For CdPbTe2 (R-3m), the question is which biaxial strain in the (11-20) plane brings the density to 7.970 g/cm³, within 0.006 g/cm³. Runs with PBEsol in VASP settle it. For this question the available settings are -0.5, 0, +0.5 and +1 %, and the answer must be drawn from among them.

The search starts at 0 %, where the calculation gives 7.930 g/cm³. It helps here to recall that stretching a crystal usually lowers its density. The value obtained so far is too low, so the next run uses -0.5 %, on the side this indicates, and yields 7.970 g/cm³. The target of 7.970 g/cm³ is thus met within the tolerance, and the search ends.